## Finding the biaxial strain in the (001) plane that gives KNaMgF4 (I4mm) a chosen volume per atom

The task is to find the biaxial strain in the (001) plane at which the volume per atom of KNaMgF4 (I4mm) reaches 13.26 Å³, within 0.03 Å³. Calculations with PBEsol in VASP answer it. Settings are fixed in advance. They are -3.6, -2.4, -1.2 and 0 %, and runs are possible at these only.

The first run is at 0 %. It gives 13.71 Å³. The value so far is too high. It is known that stretching a crystal usually gives it more volume. The next setting is therefore −1.2 %. It gives 13.48 Å³.

The last two runs define a straight line. It meets the target near −2.3 %. The run is made at −2.4 %, the nearest setting, and gives 13.26 Å³. This is within the tolerance. The search ends.

This table repeats each run described above. The rows keep the original order.

| strain (%) | volume per atom (Å³) |
|---|---|
| 0 | 13.71 |
| −1.2 | 13.48 |
| −2.4 | 13.26 |